Screening crystals that contain sulfur for a target minimum direct gap

Among 14 crystals that contain sulfur, which one has a minimum direct gap equal to 2.116 eV, to within 0.050 eV? We answer this by calculating the minimum direct gap of candidates in turn, using PBEsol in GPAW 26.7.0. It should be borne in mind that the atomic positions and cell shapes come from a prior relaxation with PBE.

Each candidate's mean atomic mass is available in advance, and the values are set out below.

```
candidate   structure  mean atomic mass (u)
CaBe2CS          P3m1                  20.4
Zn2TeS          P-4m2                  72.6
Cd2SeS         P6_3mc                  84.0
NaGaP2S7           C2                  34.5
BeSO4             I-4                  17.5
CdHgS2             C2                  94.3
Zn2CdS3            R3                  56.6
SnS              Pnma                  75.4
TaNbS5             Cm                  62.0
SiGe3S8            C2                  41.9
PbSnS3           Pnma                  84.4
Li2CuTeS3I         Cm                  53.5
GaInTeS            Pm                  86.1
Mg4Te2SeS          Pm                  57.9
```

Previous results for crystals that contain sulfur suggest that a higher mean atomic mass generally accompanies a smaller minimum direct gap. The choice of candidate is guided by this.

We begin with Zn2CdS3, and its minimum direct gap is found to be 1.423 eV. The target has not been reached, and so the next choice is SiGe3S8, with a lower mean atomic mass (41.9 u). This gives 1.919 eV. From a linear estimate, a mean atomic mass of about 36.1 u should hit the target. Of the remaining crystals, NaGaP2S7 is closest at 34.5 u, and its result is 1.948 eV. Since the value is too low, we choose CaBe2CS, with a lower mean atomic mass of 20.4 u, and obtain 2.096 eV. With this result we have found the crystal sought, and the search ends.